## Tuning the minimum direct gap of La2Ti3ZnO10 (I-4m2) through the pressure

To find where the minimum direct gap of La2Ti3ZnO10 (I-4m2) equals 2.22 eV within 0.01 eV, we vary the pressure and calculate each setting with PBE in CP2K 2026.2. We compute this quantity only at 0, 4, 8 and 12 GPa.

The first run, at 12 GPa, gives 2.17 eV.

The search starts at one end of the range, where the value turns out too low. The remaining settings all lie on one side, and the run with 8 GPa returns 2.22 eV.

This run satisfies the tolerance and completes the search.